### Looking through crystals that contain aluminium for a given formation energy

The question is which of 14 crystals that contain aluminium has a formation energy of -0.2751 eV/atom, within 0.0300 eV/atom. I calculated the formation energy for one candidate at a time, with r2SCAN+D3(BJ) in VASP 6.6.1. The mean atomic mass is already known for each candidate. Here it is:

| candidate | structure | mean atomic mass (u) |
|---|---|---|
| Al4B4SbN7 | Pmm2 | 23.19 |
| Al8Te4Se3S | P3m1 | 62.20 |
| AlPTe4 | I222 | 94.73 |
| AlAu | R-3m | 111.98 |
| Al2SbAs | P-4m2 | 62.66 |
| AlB2PN2 | P3m1 | 17.93 |
| AlBP2 | P3m1 | 24.93 |
| AlBPN | I2_12_12_1 | 20.69 |
| Al5InP6 | C222 | 36.30 |
| BaAl2AuGe | I4mm | 92.18 |
| Al3SbAs2 | P3m1 | 58.76 |
| GaAlP2 | Cm | 39.66 |
| AlB3N4 | C2/m | 14.43 |
| NbAlF8 | Amm2 | 27.19 |

The choice was guided by earlier results for crystals that contain aluminium. In those, a higher mean atomic mass mostly came with a higher formation energy.

1. The first candidate is Al8Te4Se3S. Its formation energy comes out as -0.5994 eV/atom.
2. Too low, so I picked Al2SbAs, whose mean atomic mass is higher at 62.66 u. Its result is -0.3686 eV/atom.
3. The value is too low. Next came BaAl2AuGe, with a higher mean atomic mass of 92.18 u. That gives -0.6121 eV/atom.
4. With BaAl2AuGe, the rule of thumb failed. Other factors besides mean atomic mass matter here. To raise the value, we pick a crystal with a higher mean atomic mass, AlAu at 111.98 u. It gives -0.2825 eV/atom.

The answer is AlAu, at -0.2825 eV/atom.